The aim here is to find which of 15 crystals of space group P31c has a band gap on the k-point mesh of 1.36 eV within 0.07 eV, calculating the band gap on the k-point mesh with PBE+U in VASP 6.6.1 for one candidate at a time. Zero stands for any gap under 0.1 eV.

Previous calculations supply the formation energy for all candidates, listed in the table that follows.

```
candidate   formation energy (eV/atom)
V3MnAg2O8                        -1.87
Mn3Cu2BiO8                       -1.58
Li2Mn3SbO8                       -2.12
NaVPdF6                          -2.57
KFeGeO4                          -2.01
Li2V3ZnO8                        -2.37
VAgPdF6                          -2.13
Li2V3MnO8                        -2.44
V3MnCu2O8                        -1.98
CsVCuO4                          -1.93
CrAgPtF6                         -1.89
Na2Mn3SbO8                       -2.00
CsNiSiO4                         -2.14
NiBi3O6                          -1.29
Mg2V3O8                          -2.68
```

Earlier results for crystals of space group P31c show that those with a higher formation energy mostly have a smaller band gap on the k-point mesh, and this guided the choice of candidates. The first candidate is CrAgPtF6, whose band gap on the k-point mesh comes out as 1.08 eV. Being too low, the result leads to KFeGeO4, a candidate with a lower formation energy of -2.01 eV/atom. Its calculation gives 3.34 eV. The value is too high, which points to a crystal with a higher formation energy, and CsVCuO4, whose formation energy is -1.93 eV/atom, yields 0.00 eV. Since the result lies below the target, the next candidate has a lower formation energy. It is Na2Mn3SbO8, at -2.00 eV/atom, and it gives 1.43 eV. This crystal meets the target within the tolerance and ends the search.